Calculations with PET-OMAD-S in UPET are used to find the pressure that gives Au (fcc) a bulk modulus of 185 GPa, with a tolerance of 4 GPa. Runs are available at 0, 3, 6 and 12 GPa and at no intermediate or further settings.

Starting at 0 GPa, the calculated value is 161 GPa. With the first run at the edge of the range giving too low a value, the search could only move in one direction. 6 GPa was therefore used next and gave 197 GPa.

The straight line through the two most recent results crosses the target at about 4.0 GPa. At 3 GPa, the nearest setting available, the result is 177 GPa. Since 3 GPa and 6 GPa are neighbours and their results bracket 185 GPa without either falling within the tolerance, no setting satisfies the search. The nearest result, 177 GPa, belongs to 3 GPa. By linear interpolation the target would be reached at about 4.2 GPa.

The table below records each of the runs described above in the sequence in which they were carried out.

| pressure (GPa) | bulk modulus (GPa) |
|---|---|
| 0 | 161 |
| 6 | 197 |
| 3 | 177 |